Which of 14 crystals of space group P4/mmm has a volume per atom of 17.15 Å³, within 0.60 Å³? Each candidate is calculated in turn. The calculations use PBE in the unnamed plane-wave code.

The table below gives the known mean atomic mass of each candidate.

| candidate | mean atomic mass (u) |
|---|---|
| ScTa3 | 146.95 |
| Nb2Te | 104.47 |
| Zr2PdSi4Ge | 59.23 |
| Y3AlN4 | 43.72 |
| Zn2SeS | 60.45 |
| SrOs | 138.93 |
| BaCaGe2 | 80.67 |
| Bi4C | 169.59 |
| Si3Ge | 39.22 |
| ZnReH | 84.20 |
| GaAg2P | 79.11 |
| Al3P2 | 28.58 |
| Hf5Te | 170.01 |
| MgSnO2 | 43.75 |

The candidates are crystals of space group P4/mmm. For such crystals of space group P4/mmm, earlier results link a higher mean atomic mass with a larger volume per atom in most cases. The choice relies on this link.

The search starts with BaCaGe2. The result is 28.55 Å³.

That is too high. The next candidate has a lower mean atomic mass. It is Al3P2, with a mean atomic mass of 28.58 u. It gives 17.01 Å³.

Al3P2 reaches the target of 17.15 Å³ with 17.01 Å³. That took two runs.